Which of 8 crystals of four elements has a formation energy of -0.85 eV/atom, within 0.08 eV/atom? I worked through them one at a time with SevenNet-0 calculations in SevenNet 0.13.0.

The table below gives the known mean atomic mass of each candidate.

```
candidate           mean atomic mass (u)
BaAuSi2Ge (I4mm)                    92.6
SnGeSiC (R3m)                       57.9
ZrTiSiGe (Pm)                       60.0
AlGa3Sb2As2 (Pmm2)                  78.7
HfCdSi2O7 (C2)                      41.7
In6SbAsP4 (Cm)                      84.1
Al6CoNi3Rh2 (Pmm2)                  50.2
Li2MgGeO4 (C2/m)                    21.9
```

For crystals of four elements, earlier results show that those with a higher mean atomic mass mostly have a higher formation energy, so I used that to guide the choice.

For BaAuSi2Ge, my first candidate, the formation energy is -0.39 eV/atom. This is too high, so a crystal with a lower mean atomic mass is next: AlGa3Sb2As2, with 78.7 u. It gives -0.25 eV/atom. That result for AlGa3Sb2As2 goes against the trend, so the mean atomic mass alone doesn't decide it. I continued from this point. With the value too high, the next candidate is ZrTiSiGe, with a lower mean atomic mass (60.0 u). It yields -0.78 eV/atom. So this is the crystal I was looking for.